Task: which of 12 crystals of three elements has an electronic permittivity of 5.8, within 0.3? We calculate the electronic permittivity with PBEsol in the unnamed code, one candidate at a time.

Here is the minimum direct gap for each candidate, taken from earlier calculations.

| candidate | structure | minimum direct gap (eV) |
|---|---|---|
| HfSn3O8 | P-42m | 1.749 |
| NaInS2 | I-42d | 1.955 |
| Al5GaAs6 | Pmm2 | 1.321 |
| Li3BiS3 | R3c | 2.684 |
| LiScS2 | R-3m | 2.370 |
| Al5Ga3N8 | Pm | 3.155 |
| Sr2CaF6 | Immm | 7.028 |
| V2CdO6 | C2/m | 2.536 |
| Li3BiTe3 | R3c | 1.761 |
| LaTa3O9 | Pnma | 2.825 |
| LiInSe2 | I-42d | 1.600 |
| RbAsF6 | R-3 | 5.401 |

Earlier results for crystals of three elements show a pattern. Those with a larger minimum direct gap mostly have a lower electronic permittivity. This guides our choice. We start with LiScS2. Its electronic permittivity comes out as 7.2. The result is too high, so we go to a larger minimum direct gap. The next candidate is Al5Ga3N8 (minimum direct gap 3.155 eV). We get 5.0. A linear estimate from the last two results gives a minimum direct gap of about 2.870 eV. Among the crystals left, LaTa3O9 is nearest, at 2.825 eV. It gives 5.7. This value is close enough to 5.8. We have found our crystal.